### Targeting a given maximum zone-centre phonon frequency without LO shift within crystals that contain silicon

To find a crystal with a maximum zone-centre phonon frequency without LO shift of 440.2 cm⁻¹ within 20.0 cm⁻¹ among 11 crystals that contain silicon, candidates are calculated one after another with GFN1-xTB in tblite.

The following table collects the mean nearest-neighbour distance of each candidate from earlier calculations.

```
candidate         mean nearest-neighbour distance (Å)
Si2GeSn (Pm)                                   2.4381
SiSn (Pmm2)                                    2.5142
Si5Sn (Amm2)                                   2.4263
Si3Sn5 (R3m)                                   2.6046
HfSi4GeN8 (Pm)                                 1.7742
Si3Ge5Sn2 (Imm2)                               2.4702
Si7Ge (Cmm2)                                   2.4156
Si3C5 (P-43m)                                  1.7451
SiGe (Ama2)                                    2.4476
Si4GeC5 (I-4m2)                                1.9441
Si8GeC (Imm2)                                  2.3076
```

The choice is guided by earlier results for crystals that contain silicon: in these, a larger mean nearest-neighbour distance mostly comes with a lower maximum zone-centre phonon frequency without LO shift.

For Si3Sn5, the first candidate, the result is 354.4 cm⁻¹. The next candidate, Si3Ge5Sn2, has a smaller mean nearest-neighbour distance of 2.4702 Å, chosen because the last result was too low. Its result is 351.4 cm⁻¹. Contrary to the rule of thumb, Si3Ge5Sn2 takes the value further from the target, which shows that the mean nearest-neighbour distance alone does not decide it. The search goes on. Since the result falls short of the target, the next choice is Si8GeC, whose mean nearest-neighbour distance of 2.3076 Å is smaller. It yields 492.4 cm⁻¹. Joining the last two points by a straight line gives about 2.3678 Å as the mean nearest-neighbour distance for the target. Among those left, Si7Ge at 2.4156 Å is nearest, with a result of 461.2 cm⁻¹. A value that is too high calls for a larger mean nearest-neighbour distance, so SiGe, whose mean nearest-neighbour distance is 2.4476 Å, is calculated next, giving 429.5 cm⁻¹. This crystal meets the target of 440.2 cm⁻¹, so the search ends after five runs.